Locating the biaxial strain in the (100) plane at which PbZrO3 (P4mm) attains a target density

At what biaxial strain in the (100) plane does PbZrO3 (P4mm) attain a density of 7.83 g/cm³, to within 0.02 g/cm³? Calculations with PBE in VASP are used to answer this. Calculations are available only at the following settings: -1.5, -0.75, 0, +0.75 and +1.5 %.

A first calculation is made at +1.5 % and returns 7.53 g/cm³. The result up to this point is too low. Given that stretching a crystal usually lowers its density, the setting 0 % is examined next. It gives 7.68 g/cm³. Drawing a straight line through the two most recent points, one expects the target at roughly -1.50 %. The run at -1.5 %, the nearest available setting, gives 7.84 g/cm³. This is within the tolerance around the target, and no further runs are needed. The search required three runs in total.